## Search over strain along [010] under uniaxial stress for a target density in PtIr3Si3Ge (Pm)

This record follows a search for the strain along [010] under uniaxial stress that brings the density of PtIr3Si3Ge (Pm) to 12.739 g/cm³, within 0.004 g/cm³. All runs used MACE-MPA-0 in MACE 0.3.16. Keep in mind that runs exist for 0, +0.8, +1.6 and +2.4 % only.

The search begins with a run at +0.8 %. The result is 12.793 g/cm³. The value so far is too high. Since stretching a crystal usually lowers its density, the next run moves to +1.6 %, which gives 12.764 g/cm³. Drawing a straight line through the last two results, we expect the target at about +2.29 %. The run at +2.4 %, the nearest setting we can use, gives 12.736 g/cm³. This meets the target within the tolerance. In total the search took three runs.

The following table gathers the runs discussed above and keeps the order in which they were made.

```
strain (%)  density (g/cm³)
0.8                  12.793
1.6                  12.764
2.4                  12.736
```